**Target volume per atom for ScTiN2 (P4/mmm) and the pressure that yields it**

Target: a volume per atom of 9.778 Å³ for ScTiN2 (P4/mmm), within 0.030 Å³. The pressure is varied. Runs use PBEsol in VASP. Runs are available only at 0, 5, 10 and 15 GPa.

The search starts at 0 GPa. The result is 10.152 Å³. Current value: too high. It is known that pressure lowers the volume per atom. That points to 5 GPa, which gives 9.960 Å³. By a straight line through the last two results, the target lies near 9.7 GPa. So the next run is at 10 GPa. It gives 9.786 Å³. This is within the tolerance. The search ends.